# B2PN (P3m1): steering its transverse strain with the strain along [1-100] under uniaxial stress

At which strain along [1-100] under uniaxial stress does the transverse strain of B2PN (P3m1) reach 0.139 %, to within 0.010 %? Calculations with PBEsol in Quantum ESPRESSO answer the question. The available runs cover -1, -0.5, +0.5 and +1 % and nothing in between.

At +1 %, the first calculation yields -0.137 %. It is known that a crystal that is stretched in one direction usually shrinks across it. With the current value too low, the search moves to +0.5 % and obtains -0.068 %. A straight line through the last two runs reaches the target at about -1.00 %. The nearest available setting is -1 %, which gives 0.133 %. This lies close enough to the target to end the search.